In this search, the setting that changes is the biaxial strain in the (0001) plane, and the goal is a maximum zone-centre phonon frequency without LO shift of 408.29 cm⁻¹ for SiGe (wurtzite), within 1.00 cm⁻¹. All runs use LDA in CP2K 2026.2. The calculations can only be carried out at a fixed set of settings, namely 0, +1.2, +2.4 and +3.6 %.

At 0 %, the starting point, the result is 413.29 cm⁻¹. The first run already used a setting at one end of the available range, and its result came out too high. That leaves only settings on one side to try, so the next run uses +2.4 %. It gives 404.18 cm⁻¹.

Drawing a straight line through the two most recent results points to about +1.3 %. We take the closest setting, +1.2 %, and get 408.55 cm⁻¹. This is close enough to the target of 408.29 cm⁻¹, so the search stops after three runs.